For GaInS2 (P-3m1), we vary the biaxial strain in the (0001) plane and calculate the mean nearest-neighbour distance with PBE+D3 in CP2K until it meets 2.4535 Å, within 0.0010 Å. For this question, the workflow performs runs at -1.5, -0.75, 0 and +1.5 % and at no intermediate setting.

A first run at -0.75 % returns 2.4479 Å. The value so far is too low. Since stretching a crystal usually moves its atoms apart, the search moves to +1.5 %, which gives 2.4694 Å. A straight line through the two latest results meets the target near -0.16 %, so the next run uses 0 % and returns 2.4541 Å. This lies within the tolerance of the target, so the search ends here.

For reference, the following table lists the runs described above in chronological order.

```json
[
  {"strain (%)": -0.75, "mean nearest-neighbour distance (Å)": 2.4479},
  {"strain (%)": 1.5, "mean nearest-neighbour distance (Å)": 2.4694},
  {"strain (%)": 0, "mean nearest-neighbour distance (Å)": 2.4541}
]
```